The question is which of 11 crystals that contain aluminium has a minimum direct gap of 2.205 eV. A tolerance of 0.100 eV is allowed. Each candidate is calculated one at a time with PBE in VASP.

The table gives the mean nearest-neighbour distance for each candidate. These values come from earlier calculations.

<table>
<tr><th>candidate</th><th>structure</th><th>mean nearest-neighbour distance (Å)</th></tr>
<tr><td>Y2Sc2Al3N7</td><td>R-3m</td><td>2.203</td></tr>
<tr><td>AlCl3</td><td>ReO3 type</td><td>2.343</td></tr>
<tr><td>Ca2TaAlO6</td><td>P4/mmm</td><td>2.054</td></tr>
<tr><td>YScAlInO6</td><td>R3</td><td>2.027</td></tr>
<tr><td>AlGaPN</td><td>Pmc2_1</td><td>2.067</td></tr>
<tr><td>AlGa3As2P2</td><td>P3m1</td><td>2.414</td></tr>
<tr><td>ScAlAg2O4</td><td>P-3m1</td><td>2.057</td></tr>
<tr><td>Al5InSb6</td><td>P31m</td><td>2.708</td></tr>
<tr><td>Sc4AlIn2N7</td><td>R3m</td><td>2.236</td></tr>
<tr><td>HfAl2PbO6</td><td>P-3m1</td><td>1.943</td></tr>
<tr><td>LiAlO2</td><td>I4_1/amd</td><td>1.913</td></tr>
</table>

For crystals that contain aluminium, mean nearest-neighbour distances and minimum direct gaps mostly move in opposite directions in earlier results. So a larger mean nearest-neighbour distance points to a smaller minimum direct gap. The choice follows this rule. The first candidate is AlGaPN. Its minimum direct gap comes out as 0.818 eV. This is too low. So a crystal with a smaller mean nearest-neighbour distance comes next. That is LiAlO2, with a mean nearest-neighbour distance of 1.913 Å. It gives 6.030 eV. The linear estimate from the last two results is a mean nearest-neighbour distance of about 2.026 Å. The closest remaining candidate is YScAlInO6, with 2.027 Å. Its result is 3.822 eV. A linear estimate asks for a mean nearest-neighbour distance of about 2.110 Å. Of the remaining crystals, ScAlAg2O4 is nearest, with 2.057 Å. This gives 2.211 eV. ScAlAg2O4 gives 2.211 eV, which meets the target. The answer is ScAlAg2O4, after four runs.